Which of 13 crystals that contain tin reaches a minimum direct gap of 0.71 eV, within 0.05 eV? Candidates are calculated one after another with PBE+D3 in SIESTA. For each candidate, the formation energy is available from earlier calculations. The values are as follows.

```
candidate,structure,formation energy (eV/atom)
Ge3Sn3N8,R3,0.1325
CdSnO3,R32,-1.4494
Cs2SnPbBr5Cl,Amm2,-1.7752
Cs2BaSnBr5Cl,Amm2,-2.1168
MgZnSn2O6,R3,-1.8611
MgSnO2,P4mm,-1.8556
ZnSnO3,R-3,-1.5744
SnPbP2,R3m,0.0930
Cd5SnSe4S2,P3m1,-0.5760
Sn4Se3S5,Cm,-0.4700
Cs2CdSnBr5Cl,Amm2,-1.7591
SnC,zinc blende,0.8239
CdSnO2,P4mm,-1.1156
```

Earlier results for crystals that contain tin mostly pair a higher formation energy with a smaller minimum direct gap. The next candidate is chosen on that basis. Cs2CdSnBr5Cl is calculated first and gives 1.67 eV. To bring the value down, Ge3Sn3N8 (formation energy 0.1325 eV/atom, so higher) is tried: 0.74 eV. The result lies within the tolerance, so the search stops at this crystal.